This brief looks for the strain along [0001] under uniaxial stress at which ZnCdSeS (P3m1) has a volume per atom of 23.422 Å³, to within 0.010 Å³. The calculations use PBEsol and are run with VASP. For reference, the available settings are -2.4, -1.6, -0.8 and 0 %, and no others.

Starting at 0 %, the calculation gives 23.488 Å³. So far the result is too high, and stretching a crystal usually gives it more volume. The search therefore continues with -0.8 %, and the value becomes 23.419 Å³.

The value is now close enough to 23.422 Å³, and the search ends after two runs. The exact target of 23.422 Å³ would lie at about -0.765 %, by interpolation between the runs.